Here the task is to pick, out of 11 crystals of four elements, one whose formation energy is -2.1995 eV/atom, within 0.1000 eV/atom. Each candidate is run separately with MACE-MPA-0 in MACE.

Earlier calculations give the mean nearest-neighbour distance of every candidate, listed below.

| candidate | structure | mean nearest-neighbour distance (Å) |
|---|---|---|
| CoNiPtSi6 | I4mm | 2.35 |
| AlGa2AsP2 | I-4m2 | 2.40 |
| Ga6Sb2As3P | P3m1 | 2.65 |
| SmFeNiSn2 | I-4m2 | 2.70 |
| Al3CoNiRu | P4mm | 2.51 |
| Ta2Sn2Pb4O13 | Imm2 | 2.09 |
| NaCrWS4 | P2/m | 2.47 |
| AgAuSn6Bi2 | C2 | 2.94 |
| BaInAuAs2 | P3m1 | 2.82 |
| Na3Y2ScO6 | C2/m | 2.27 |
| HfNbGe2O8 | I-4 | 1.86 |

Earlier results for crystals of four elements show that those with a larger mean nearest-neighbour distance mostly have a higher formation energy, which helps guide the choice.

Starting with CoNiPtSi6, the result is -0.4155 eV/atom. With the last result too high, HfNbGe2O8 follows (mean nearest-neighbour distance 1.86 Å, which is smaller), and it gives -2.4816 eV/atom. That is too low, so a crystal with a larger mean nearest-neighbour distance comes next: Ta2Sn2Pb4O13, whose mean nearest-neighbour distance is 2.09 Å. It gives -2.0778 eV/atom. After three runs, I have to report no hit. The guiding rule, together with what the runs gave, puts the mean nearest-neighbour distance of the wanted crystal between 1.86 Å and 2.09 Å, with -2.1995 eV/atom as the aim. No candidate left untried falls there. Nearest was Ta2Sn2Pb4O13, with -2.0778 eV/atom.